## Target Fermi velocity of MgRuP2 (R3m): scan over pressure

Calculations with r2SCAN in VASP were run for MgRuP2 (R3m) to find the pressure giving a Fermi velocity of 3.437 ×10⁵ m/s, within 0.008 ×10⁵ m/s. Before these calculations, the structures were relaxed with PBE. Only the settings 0, 1, 2, 3 and 4 GPa were accessible to the calculations.

Starting at 4 GPa, the calculation returned 3.602 ×10⁵ m/s. The first result, obtained at the end of the available range, was too high. Only one direction was left to search, and 3 GPa was tried next. It gave 3.562 ×10⁵ m/s. From the last two runs, a linear estimate placed the target near -0.1 GPa. We used the closest available setting, 0 GPa, and obtained 3.437 ×10⁵ m/s. The search ended at 0 GPa, where the result of 3.437 ×10⁵ m/s met the target. It had taken three runs.